The question is which of 15 crystals that contain tin has a volume per atom of 27.20 Å³, within 0.40 Å³. Candidates were calculated one after another with rev-vdW-DF2 using VASP 6.6.1.

The following table gives the known mean atomic mass of every candidate.

| candidate | mean atomic mass (u) |
|---|---|
| In2CdSnO6 (P-3m1) | 55.68 |
| CuPd2Sn (P-6m2) | 98.77 |
| HfSnSeS3 (P3m1) | 78.73 |
| TiSiSnC (R3m) | 51.67 |
| SnPb3Te2Se2 (Pm) | 144.18 |
| WSn2Se4S2 (P3m1) | 89.03 |
| TiSnTe2Se2 (P3m1) | 96.62 |
| ZnGe2Sn3O6 (P4mm) | 55.23 |
| WSnTe3Se (P3m1) | 127.39 |
| Ge3SnTeSe3 (Pm) | 87.64 |
| WSnSe4 (P-6m2) | 103.07 |
| SnO (Pmn2_1) | 67.35 |
| Ti2MoSn2Se10 (C2) | 81.25 |
| Ge5Sn3Se4S4 (Pm) | 72.71 |
| ReMoSn2Se8 (P3m1) | 95.95 |

In the search, use was made of the tendency, seen in earlier results for crystals that contain tin, of a higher mean atomic mass to go mostly with a larger volume per atom.

The first candidate is Ge5Sn3Se4S4, whose volume per atom was calculated as 23.64 Å³. Too low a result led to the choice of a crystal with a higher mean atomic mass, namely WSn2Se4S2 (89.03 u), which yielded 23.22 Å³. The result for WSn2Se4S2 moved away from the target, contrary to the rule of thumb, so the mean atomic mass does not alone determine the outcome. The search was continued. As the value fell short of the target, CuPd2Sn, whose mean atomic mass is higher at 98.77 u, was calculated next and gave 18.13 Å³. Contrary to expectation, the result for CuPd2Sn lies further from the target, so the mean atomic mass alone is not decisive. Further candidates were then calculated. A crystal with a higher mean atomic mass was needed after this low value, and SnPb3Te2Se2, at 144.18 u, was calculated, giving 31.93 Å³. A straight line through the last two results places the target at a mean atomic mass of about 128.62 u. Of the remaining candidates, WSnTe3Se comes nearest (127.39 u), and it gave 27.25 Å³. The result matches the target of 27.20 Å³, and the search among the crystals was ended.